**Finding a crystal with a given defect formation energy among point defects in crystals that contain niobium**

One candidate at a time, the defect formation energy is calculated with PBEsol in the unnamed code until one of 8 point defects in crystals that contain niobium gives 5.29 eV within 0.50 eV.

Earlier calculations give the following outward shift of the neighbours for the candidates.

| candidate | crystal structure | defect | mean outward shift of neighbours (Å) |
|---|---|---|---|
| Ta2Nb4C3 | Cm | Ta vacancy (site 2 of 2), cell of 26 atoms | 0.08 |
| TaNb3Al12 | P2/m | Ta-on-Al antisite (site 3 of 6), cell of 32 atoms | 0.00 |
| NbMoN2 | P-6m2 | N vacancy, cell of 35 atoms | 0.00 |
| TiNbAl12W2 | Pmmm | W-on-Al antisite (site 1 of 6), cell of 32 atoms | −0.01 |
| K2TaNbO6 | Cm | K vacancy (site 1 of 2), cell of 29 atoms | 0.02 |
| La3NbO7 | Cmcm | Nb vacancy, cell of 43 atoms | 0.29 |
| Ti3NbSi3Ge | Pm | Si vacancy (site 2 of 3), cell of 31 atoms | −0.03 |
| Ba2NbGaO6 | P4/mmm | Nb vacancy, cell of 39 atoms | 0.20 |

The choice of candidate relies on earlier results for point defects in crystals that contain niobium, in which a larger outward shift of the neighbours mostly came with a higher defect formation energy.

Starting with the Nb vacancy in Ba2NbGaO6, the defect formation energy comes out as 15.34 eV. The result is too high. The next candidate is the K vacancy in K2TaNbO6, with a smaller outward shift of the neighbours of 0.02 Å. It gives 4.51 eV. A larger outward shift of the neighbours should raise the result. Candidate the Ta vacancy in Ta2Nb4C3 (0.08 Å) gives 5.19 eV. This crystal meets the target within tolerance, found after three runs. End of search.